# In-plane stress of ZnS (P6_3mc) as a function of biaxial strain in the (10-10) plane

At which biaxial strain in the (10-10) plane does ZnS (P6_3mc) reach an in-plane stress of 1.975 GPa, within 0.300 GPa? This is determined by calculations with PBEsol in GPAW 26.7.0. The data set contains runs at -2, -1, +1 and +2 % and at no other settings.

At -1 %, the first calculation yields -1.409 GPa. +1 % is chosen next. The value so far is too low, and more stretching needs more tensile stress. The run with +1 % gives 1.371 GPa.

The previous step was too small. Going further, to +2 %, gives 2.693 GPa. Result: no setting within the tolerance. Neighbouring settings +1 % and +2 % give values on either side of 1.975 GPa. The nearer one is +1 %, at 1.371 GPa. Interpolating linearly, 1.975 GPa would be reached at about +1.5 %.